At what biaxial strain in the (0001) plane does the mean nearest-neighbour distance of GaS (P6_3/mmc) come to 2.346 Å, within 0.001 Å? To find out, we ran PBE+D3(BJ) calculations in GPAW at several settings. Because runs can only be done at -1, 0, +1 and +2 %, the question has to be settled at one of these settings.

The search begins at +2 %, where the value is 2.375 Å. Our current value is too high. Physics points the way here: stretching a crystal usually moves its atoms apart. Following that, we moved to 0 % and obtained 2.355 Å. A straight line through the last two runs reaches the target at about -0.9 %. The nearest available setting is -1 %, and it gives 2.345 Å. The run at -1 % gives 2.345 Å, which meets the target of 2.346 Å. In total, three runs were needed.